Using optB86b-vdW in VASP, we calculate the volume per atom of 17 crystals that contain tungsten one at a time until one comes to 15.8 Å³, within 0.5 Å³. The mean atomic mass of each candidate is already known and is listed below.

```
candidate                 mean atomic mass (u)
AgWO3 (cubic perovskite)                  67.9
TiWN2 (P4/mmm)                            64.9
ReWMo2P4I4 (Pm)                           99.5
WMoN2 (Pmm2)                              77.0
TiAlWC (P-3m1)                            67.7
AlW (Cmme)                               105.4
TaWMoAs3 (P3m1)                          114.3
WTeSe (P6_3mc)                           130.1
WSnS4 (P-3m1)                             71.8
NbWTe4 (P-6m2)                           131.2
RbWAs2F (P4/mmm)                          87.6
HfW2Si6 (C222)                            79.4
NbWS4 (P-6m2)                             67.5
TiTaAl5W (P4/mmm)                         68.4
AlWCN (P3m1)                              59.2
VW2Si6 (Fmmm)                             65.2
Ta3W5 (Im-3m)                            182.8
```

Within crystals that contain tungsten, earlier results show the mean atomic masses and volumes per atom mostly rising together, with a higher mean atomic mass usually meaning a larger volume per atom. This is what guides our choice.

WMoN2 goes first, with a volume per atom of 10.2 Å³.

Too low, so we move to a higher mean atomic mass and try TaWMoAs3 (114.3 u). Its result is 16.6 Å³.

The straight line through the last two results meets the target at a mean atomic mass of about 109.6 u, so AlW, with 105.4 u, comes next. It gives 15.7 Å³.

The value agrees with the target within the tolerance, and the search is complete after three runs.